**A wanted minimum direct gap among crystals of space group P6_3/mmc**

The aim is to find, among 10 crystals of space group P6_3/mmc, one with a minimum direct gap of 0.982 eV, to within 0.060 eV. Candidates are calculated one after another with PBEsol+D3, using GPAW 26.7.0.

Below, the candidates are listed with their known mean atomic masses.

| candidate | mean atomic mass (u) |
|---|---|
| InTe | 121 |
| NaBeSb | 51 |
| GaS | 51 |
| Li3Sb | 36 |
| Li3P | 13 |
| InSe | 97 |
| InCuO2 | 53 |
| Li3As | 24 |
| Li3Bi | 57 |
| KZnP | 45 |

In previous results for crystals of space group P6_3/mmc, the minimum direct gap is mostly smaller when the mean atomic mass is higher. That trend guides which candidate to try.

1. The search begins with InSe, whose minimum direct gap is 0.376 eV.
2. Since the value lies below the target, we take InCuO2, whose mean atomic mass is lower at 53 u. Its result is 0.761 eV.
3. The linear estimate from the last two results is a mean atomic mass of about 28 u. The closest remaining candidate is Li3As (24 u). It gives 1.914 eV.
4. A straight line through the last two results puts the target at a mean atomic mass of about 47 u. Of the crystals left, KZnP comes nearest, at 45 u, and gives 0.966 eV.

That matches the target 0.982 eV within the tolerance, and the search ends after four runs.